The question is at which biaxial strain in its plane the mean nearest-neighbour distance of Bi2Te3 (single layer) reaches 3.1579 Å, within 0.0010 Å. We answer it with PW91 calculations in SIESTA 5.4.2. We can only run the calculation at a fixed set of settings, namely -1, 0, +1 and +2 %.

At 0 %, the first calculation comes out at 3.1393 Å. The value so far is too low. We know that stretching a crystal usually moves its atoms apart, so the next setting should lie on the side that corrects this. That points to +2 %, which gives 3.1581 Å. This is close enough to the target of 3.1579 Å, and we can stop.